The aim is to identify the pressure for which the effective hole mass of CO2 (Cmce) equals 2.232 mₑ to within 0.070 mₑ. This is addressed by calculations with VASP at the TASK level. The structures used here were obtained from a previous relaxation with HSE06+D3. The settings accessible to the calculations are restricted to 0, 2, 4 and 6 GPa.

The search is started at 2 GPa, which yields 2.799 mₑ. The result exceeds the target. The direction of change cannot be inferred from one run alone, so a second run is made at 6 GPa. It gives 2.281 mₑ. Since the deviation from 2.232 mₑ is within the tolerance, this setting was accepted and the search was terminated after two runs.